## Finding the pressure that gives SiC (zinc blende) a target density

The target here is a density of 3.43 g/cm³ for SiC (zinc blende), accepted within 0.01 g/cm³. Runs at different values of the pressure are calculated with PBEsol in Quantum ESPRESSO until one meets it. Only the settings 0, 5, 10 and 15 GPa can be computed.

The first run, at 0 GPa, gives 3.22 g/cm³. The next setting follows from the fact that pressure raises the density. Since the value so far is too low, the run is made at 10 GPa, and the result is 3.36 g/cm³. From the last two runs, a linear estimate puts the target at about 15.0 GPa. The run is made at 15 GPa, the nearest available setting, and gives 3.42 g/cm³. This value matches 3.43 g/cm³ within the tolerance, which ends the search.

Each run mentioned above is summarised in the table that follows, in the order it was made.

| pressure (GPa) | density (g/cm³) |
|---|---|
| 0 | 3.22 |
| 10 | 3.36 |
| 15 | 3.42 |